We want to find, among 15 films with (11-20) faces, one whose ionisation energy is 5.276 eV to within 0.040 eV. Each candidate is calculated in turn with PBE+D3(BJ) in CP2K 2026.2. All structures were first relaxed with PBE and then used as they were.

The table below lists the band gap of each candidate, taken from earlier calculations.

\begin{tabular}{lrrr}
\hline
candidate & crystal structure & film & band gap (eV) \\
\hline
GaIn4P5(11-20) & R3m & 8.3 Å & 1.33 \\
GeSn4C3(11-20) & R3m & 7.5 Å & 0.40 \\
LiAlS2(11-20) & R3m & 9.5 Å & 2.11 \\
In2BAs3(11-20) & P3m1 & 4.1 Å & 1.46 \\
ZnCdTeSe(11-20) & P3m1 & 4.3 Å & 2.48 \\
GaAlSb2(11-20) & R3m & 4.4 Å & 1.17 \\
K2Ge2CS(11-20) & P3m1 & 7.0 Å & 0.43 \\
GaInSb2(11-20) & R3m & 4.5 Å & 1.03 \\
MgZnO2(11-20) & P3m1 & 8.2 Å & 2.10 \\
Al2AsP(11-20) & R3m & 11.9 Å & 1.14 \\
Al3B3AsN5(11-20) & – & 9 Å, As at the surface & 1.46 \\
GaIn2SbAs2(11-20) & P3m1 & 6.6 Å & 0.40 \\
Al4GaAs5(11-20) & R3m & 6.1 Å & 0.34 \\
SiPbC2(11-20) & P3m1 & 6.8 Å & 0.39 \\
AlIn2As3(11-20) & P3m1 & 8.5 Å & 1.12 \\
\hline
\end{tabular}

Earlier results help here. Among films with (11-20) faces, those whose band gap is larger mostly have an ionisation energy that is higher, and this guides the choice.

A first calculation for LiAlS2(11-20) yields an ionisation energy of 6.060 eV. The result is too high. Following the rule of thumb, we pick In2BAs3(11-20), which has a smaller band gap of 1.46 eV, and obtain 5.277 eV. This is the crystal we wanted, and the search ended after two runs.